PBEsol calculations in VASP 6.6.1 are used to find the biaxial strain in the (10-10) plane at which CdHgS2 (P3m1) has a volume per atom of 25.675 Å³, to within 0.030 Å³. Calculations can be done at 0, +0.8, +1.6 and +2.4 % only.

Initial setting 0 % gives 25.172 Å³. The value so far is too low. Since stretching a crystal usually gives it more volume, the next setting is +0.8 %, which gives 25.342 Å³.

On a straight line through the last two runs, the target falls at about +2.37 %. The run at +2.4 %, closest to that, gives 25.678 Å³. That lies close enough to the target of 25.675 Å³, and the search stops here after three runs.